The question is which of 9 crystals of space group Cmmm that contain nickel has a longitudinal speed of sound of 5.618 km/s, within 0.060 km/s. We calculate the longitudinal speed of sound one candidate at a time with EAM in LAMMPS.

Here is the mean nearest-neighbour distance of each candidate, taken from earlier calculations:

| candidate | mean nearest-neighbour distance (Å) |
|---|---|
| FeNi2Pt | 2.521 |
| NiAg3 | 2.819 |
| Fe3Ni2Pt | 2.502 |
| Fe2Ni2PdPt3 | 2.598 |
| Fe7Ni | 2.472 |
| CoNi2Pd | 2.574 |
| CoNiPt2 | 2.603 |
| Fe6Co5Ni | 2.455 |
| Fe5Ni | 2.443 |

Within crystals of space group Cmmm that contain nickel, the longitudinal speed of sound is mostly lower when the mean nearest-neighbour distance is larger, based on earlier results. We lean on that here.

Starting with CoNiPt2, we get a longitudinal speed of sound of 4.297 km/s.

Below target, so on to Fe5Ni, where the mean nearest-neighbour distance is smaller (2.443 Å). It gives 5.674 km/s.

The search is done, since this crystal is the match. Total: two runs.